Among 10 films with (110) faces, an ionisation energy of 5.772 eV (tolerance 0.060 eV) is sought. Each candidate is calculated in turn with PBEsol using VASP 6.6.1. Previously calculated band gap for each candidate:

| candidate | crystal structure | film | band gap (eV) |
|---|---|---|---|
| Pb3TeSe2(110) | I4/mmm | 12.5 Å | 0.711 |
| AlN(110) | zinc blende | 18.6 Å | 2.740 |
| CsRbCl2(110) | P4/mmm | 6.7 Å | 4.606 |
| LiAgTe(110) | half-Heusler | 6.9 Å | 0.714 |
| AlAs(110) | zinc blende | 4.1 Å | 1.875 |
| Ba2S3(110) | I4_1md | 8.3 Å | 2.101 |
| NaCl(110) | rock salt | 9.9 Å | 4.309 |
| CsKS(110) | half-Heusler | 13.7 Å | 1.765 |
| GaAlP2(110) | I-42d | 7.7 Å | 1.208 |
| Zr3W2O10(110) | – | 7 Å, W at the surface | 0.300 |

For films with (110) faces, previous results link a larger band gap to a higher ionisation energy in most cases, which informs the next choice.

Starting with GaAlP2(110) gives an ionisation energy of 5.575 eV. Too low. The next choice is CsKS(110), whose band gap is larger at 1.765 eV. It yields 3.260 eV. The result for CsKS(110) lies further from the target, although the band gap suggested otherwise. The search continues with this in mind. To bring the value up, NaCl(110) is taken next, with a larger band gap of 4.309 eV. It gives 6.202 eV. Since the value is above the target, a candidate with a smaller band gap follows: AlN(110), at 2.740 eV. Result: 5.724 eV. This crystal meets the criterion, so no further candidates are checked.